We want the pressure at which B3AsPN (Cm) has a minimum direct gap of 0.46 eV. A deviation of up to 0.01 eV is acceptable. The calculations use GFN1-xTB in tblite 0.8.0. Runs are available only at 0, 2.5, 5 and 10 GPa.

The search starts at 10 GPa, which gives 0.64 eV.

The first run used an extreme setting. Its value is too high. Only settings on one side remain. The next run uses 2.5 GPa. It gives 0.46 eV.

The target was 0.46 eV. This result lies within the tolerance, so we stop after two runs.